The question is at which biaxial strain in the (11-20) plane the density of Ti (P6/mmm) reaches 5.067 g/cm³, within 0.009 g/cm³. We answer it with LDA calculations in the unnamed code. The available runs are at -1.6, -0.8, 0, +0.8 and +1.6 % only.

Starting from +1.6 %, we obtain 4.920 g/cm³. We are too low at the moment. We know that stretching a crystal usually lowers its density. That points to +0.8 %, which gives 4.969 g/cm³. From the last two runs, a straight line gives about −0.80 %. Closest available is −0.8 %, which gives 5.063 g/cm³. That is inside the tolerance. No further runs are needed.